## Finding a target longitudinal speed of sound among crystals that contain niobium

The task is to find, among 12 crystals that contain niobium, one with a longitudinal speed of sound of 5.775 km/s, to within 0.100 km/s. Each candidate is calculated separately with MACE-MPA-0 in MACE. The table below lists each candidate with its mean atomic mass, which is known in advance.

```
candidate,structure,mean atomic mass (u)
ZrNb2CrN4,Cm,48.1
NbSiN2,P3m1,37.3
NbCo6Mo,P4/mmm,67.8
LuNbO4,P2/c,55.3
Hf2NbVO8,Cmm2,52.4
TiNbN2,Imma,42.2
Ti5NbN6,P-3m1,34.7
HfTi2NbN4,P4/mmm,52.9
BaSrNb2O6,Fm-3m,50.7
NbMo,I4_1/amd,94.4
TaNb2Co8Mo,P-4m2,77.8
LaNbAlPbO6,P4_2/mmc,56.2
```

Within crystals that contain niobium, the longitudinal speed of sound has mostly been lower where the mean atomic mass is higher, according to earlier results. This rule, limited to crystals that contain niobium, steers the choice of candidates.

1. First calculated is ZrNb2CrN4, and the result is 7.392 km/s.
2. That is too high, so the next candidate has a higher mean atomic mass: TaNb2Co8Mo, with 77.8 u. It gives 5.713 km/s.

With this result the search is complete, and this is the crystal that was looked for.